At what biaxial strain in the (0001) plane does the band gap of MgGeN2 (P3m1) reach 1.52 eV, within 0.01 eV? Calculations with HSE06 in VASP were used to find out. The geometries used here come from an earlier relaxation with PBEsol, not with the method that produced the tabulated values. Bear in mind that we can only look at -0.5, 0, +0.5 and +1 %, since those are the settings for which runs can be done here.

The first run, at 0 %, gives 1.45 eV. That is too low, and one run alone does not show which way to move, so a second run was made at +0.5 %. It gives 1.39 eV. From the last two runs, a linear estimate places the target at about -0.58 %. At -0.5 %, the closest available setting, the result is 1.51 eV. With 1.51 eV at -0.5 %, the target of 1.52 eV is met. In total the search used three runs.